In this exercise we ask at which strain along [1-100] under uniaxial stress the volume per atom of V2Cu3Sb4 (P6_3/mmc) reaches 17.88 Å³, within 0.01 Å³. We answer it with PBEsol calculations in VASP. Only the settings -2.25, -1.5, -0.75 and 0 % are open to us, so we work with these.

We start at 0 %. The result is 17.94 Å³. The current value is too high, and stretching a crystal usually gives it more volume. Both together point to −0.75 % as the next setting. Running it gives 17.88 Å³. This is within the tolerance, so the search ends here.